The target is a minimum direct gap of 1.524 eV for Zn4CdS5 (R3m), within 0.007 eV, and the setting to be found is the strain along [0001] under uniaxial stress. All runs use PBEsol in Quantum ESPRESSO. Calculations can be run only at the following settings: 0, +0.75, +1.5 and +2.25 %.

The first run, at +0.75 %, gives 1.485 eV. This is too low, and one run alone does not show which way to go, so a second run is made at +2.25 %. It gives 1.386 eV. Drawing a straight line through the last two results gives about +0.16 % for the target. The closest setting that can be run is 0 %. It gives 1.529 eV. With this result inside the tolerance, the search for 1.524 eV is complete after three runs.